PBE calculations in VASP are used to find the pressure at which the density of Hf3Ti4N7 (R-3m) equals 9.44 g/cm³ to within 0.03 g/cm³. Runs are available at 0, 4, 8 and 16 GPa and at no other settings.

The first run, at 0 GPa, gives 9.30 g/cm³. The value obtained so far is too low. Since pressure raises the density, the next run uses 8 GPa, which gives 9.57 g/cm³. Drawing a straight line through the last two points puts the target near 4.1 GPa. We run the closest available setting, 4 GPa, and obtain 9.44 g/cm³. With this result inside the tolerance, we stop after three runs.

Each of the runs above appears in the table below, in the order it was made.

| pressure (GPa) | density (g/cm³) |
|---|---|
| 0 | 9.30 |
| 8 | 9.57 |
| 4 | 9.44 |